# The strain normal to the plane of WMoS4 (P-6m2) as we varied the biaxial strain in the (0001) plane

The question was at which biaxial strain in the (0001) plane the strain normal to the plane of WMoS4 (P-6m2) would reach 0.44 %, within 0.08 %, and we answered it with PBE+D3(BJ) calculations in GPAW. Only the settings -2.4, -1.2, +1.2 and +2.4 % are admissible for the calculations.

To begin with we ran at +2.4 %, and the result was -0.77 %.

Since a crystal that is stretched in a plane usually gets thinner across it, and our value was too low, we went to -1.2 % next. It came out at 0.41 %. That was within the tolerance, so we stopped there.